This section looks for a density of 4.4 g/cm³, to within 0.2 g/cm³, among 13 crystals of space group R-3m. The density of each candidate is computed separately with MACE-MPA-0 in MACE.

The following table lists the mean atomic mass of each candidate, which is already available.

```
candidate   mean atomic mass (u)
Ca8ZnSnO10                  33.2
In4CoAu                    119.2
AgBiS2                      95.2
ZnPbS2                      84.2
Zn2AlGa3O8                  35.4
Mn2GaCdNi4                  65.8
KBiO2                       70.0
Si5GeN8                     23.2
AgSbTe2                    121.2
Ti3Zn2O8                    31.0
GePb4                      180.3
SrAg4P2                     83.0
MnFe2Co                     56.4
```

Since earlier results for crystals of space group R-3m mostly pair a higher mean atomic mass with a higher density, the candidates are chosen accordingly. We start with SrAg4P2, which gives 6.8 g/cm³. Above the target, the search moves to a lower mean atomic mass and takes Si5GeN8 (23.2 u). This gives 4.4 g/cm³. This result lies within the tolerance, so this crystal is the one looked for.